The goal is a minimum optical phonon frequency of 73.58 cm⁻¹ for Li5BrCl4 (I4/mmm), within 0.90 cm⁻¹. We vary the pressure and calculate each setting with r2SCAN+rVV10 in the unnamed code. We can run the calculations only at 0, 4, 8, 12 and 16 GPa.

At 0 GPa, the first calculation yields 67.07 cm⁻¹. We begin at the edge of the range and get a value that is too low. This leaves one direction open, so we continue with 4 GPa and obtain 73.31 cm⁻¹. This meets the target of 73.58 cm⁻¹ within the tolerance, which ends the search after two runs.